### Tuning the mean nearest-neighbour distance of Zn3CdTeSeS2 (Cm) through the biaxial strain in the (001) plane

Using VASP with r2SCAN, runs at several settings were made to find the biaxial strain in the (001) plane at which the mean nearest-neighbour distance of Zn3CdTeSeS2 (Cm) is 2.4321 Å, within 0.0006 Å. Only the settings 0, +0.5, +1 and +1.5 % were available for the runs.

The first run, at 0 %, gives 2.4271 Å. Physics gives a clear hint here: stretching a crystal usually moves its atoms apart. With the value too low, the next setting to try was +0.5 %, and it produced 2.4321 Å. With 2.4321 Å at +0.5 %, the target of 2.4321 Å is met, and the search was completed in two runs.